**Finding the biaxial strain in the (100) plane that gives SrSnO3 (Imma) a target extinction coefficient at 193 nm**

The target here is an extinction coefficient at 193 nm of 0.305 for SrSnO3 (Imma), accepted within 0.005. Runs at different values of the biaxial strain in the (100) plane are calculated with r2SCAN in VASP until one meets it. The set of settings for which runs can be carried out is fixed to -2, -1, 0, +1 and +2 %.

A first run is made at +2 %. It gives 0.424. With the first run at the edge of the available settings already too high, the search can only continue in one direction. It proceeds to +1 %, where the result is 0.369. A linear estimate from the last two results places the target near -0.2 %. The next run is therefore at 0 %, the closest setting available, and it gives 0.338. A straight line through the last two runs reaches the target at about -1.1 %. The nearest available setting is -1 %, which gives 0.317. From the last two runs, a linear estimate puts the target at about -1.6 %. The run is made at -2 %, the nearest available setting, and gives 0.291. No available setting meets the tolerance. The neighbouring settings -2 % and -1 % give results on either side of 0.305, and of the two, -1 % comes closest with 0.317. Interpolating linearly between them places the target near -1.5 %.